At which pressure does the lattice parameter a of ScHf5 (P-62m) come to 5.5044 Å, to within 0.0040 Å? Calculations with PBE in CP2K 2026.2 are used to answer this. Calculations are available only at the following settings: 0, 1, 2, 3 and 4 GPa.

Starting at 0 GPa, the value obtained is 5.5772 Å.

So far the result is too high. It is known that pressure usually shortens the lattice parameters. The search therefore moves to 2 GPa, which yields 5.5392 Å.

The straight line defined by the last two runs meets the target at approximately 3.8 GPa. The next run is therefore made at 4 GPa, the nearest available setting, giving 5.5037 Å.

With this result inside the tolerance, the search is complete after three runs.